**Matching a target estimated Vickers hardness within a set of crystals that contain gallium**

For 10 crystals that contain gallium, the estimated Vickers hardness is computed candidate by candidate with PET-MAD-S 1.6 in UPET 0.3.1 until one reaches 4.7 GPa within 0.1 GPa.

Previously calculated formation energies for all candidates are as follows.

| candidate | structure | formation energy (eV/atom) |
|---|---|---|
| Al2GaAsP2 | I-4m2 | −0.618 |
| Ga7Sb6As | R3m | −0.253 |
| Ga2InSb3 | P3m1 | −0.217 |
| AlGa2As3 | I-4m2 | −0.499 |
| Ga2In3As2P3 | Cm | −0.397 |
| GaIn4As5 | I-4 | −0.387 |
| Al3GaInSb5 | R3m | −0.242 |
| Al2GaAs3 | P3m1 | −0.558 |
| Al2GaSb2As | Imm2 | −0.324 |
| AlGa2In3Sb6 | Cm | −0.215 |

Previous results for crystals that contain gallium establish a tendency for the estimated Vickers hardness to be lower where the formation energy is higher. The search makes use of this. The search starts with AlGa2As3: 6.1 GPa. This is above the target, so the next candidate has a higher formation energy: Al2GaSb2As, with a formation energy of −0.324 eV/atom. It gives 4.7 GPa. The crystal therefore matches the target of 4.7 GPa within tolerance, after two runs.